### Reaching a set mean nearest-neighbour distance in SrVBi2 (I4/mmm) by varying the biaxial strain in the (001) plane

Which biaxial strain in the (001) plane puts the mean nearest-neighbour distance of SrVBi2 (I4/mmm) at 3.059 Å, within 0.001 Å? Calculations with PBEsol in the unnamed code settle it. Runs are only available at -1.5, -1, -0.5 and 0 %.

At -0.5 % the result is 3.069 Å. The value is too high, and since stretching a crystal usually moves its atoms apart, the next run uses -1.5 %. It gives 3.055 Å. Drawing a straight line through the last two results gives about -1.21 %. At -1 %, the closest setting, the result is 3.062 Å. There is no setting that hits 3.059 Å. It falls between the results of the adjacent settings -1.5 % and -1 %, both outside the tolerance. Closest: -1 %, with 3.062 Å. By linear interpolation the target corresponds to about -1.21 %.